This search asks which biaxial strain in the (001) plane gives NaLaZr2O6 (I-42m) a density of 5.27 g/cm³, within 0.02 g/cm³. The calculations are done with PBE in GPAW 26.7.0. Runs can be done at -2, -1, 0, +1 and +2 %, but not at any setting in between or beyond.

We start at 0 % and get 5.33 g/cm³. The current result is too high. Given that stretching a crystal usually lowers its density, the setting +1 % is the sensible next step, and it yields 5.26 g/cm³. This lies within the tolerance, and we stop here after two runs. Between the runs, an interpolated estimate for exactly 5.27 g/cm³ is about +0.86 %.